Search among crystals of space group I-42d that contain nitrogen for a given formation energy

With PBE in GPAW, 9 crystals of space group I-42d that contain nitrogen are calculated one at a time until a formation energy within 0.05 eV/atom of -1.11 eV/atom is found.

Values of volume per atom from earlier calculations are given for all candidates in the table below.

| candidate | volume per atom (Å³) |
|---|---|
| InAlN2 | 13.047 |
| BeSiN2 | 8.552 |
| MgSiN2 | 10.857 |
| TiSi2N4 | 10.771 |
| GeSnN2 | 14.832 |
| LiPN2 | 9.598 |
| Ge2SnN4 | 12.816 |
| ZrSi2N4 | 10.728 |
| AgPN2 | 11.326 |

Earlier work on crystals of space group I-42d that contain nitrogen shows that a larger volume per atom is mostly found together with a higher formation energy, and this is used to direct the search.

First to be calculated is ZrSi2N4, with -1.05 eV/atom. The result exceeds the target. The next candidate therefore has a smaller volume per atom: LiPN2 (9.598 Å³), which gives -0.76 eV/atom. Deviation from the rule for LiPN2: result further from target. The volume per atom is not all that counts. Search continued. Since the value lies above the target, BeSiN2 is chosen for its smaller volume per atom of 8.552 Å³. Its result is -1.15 eV/atom. This is the crystal that was sought, and the search ends.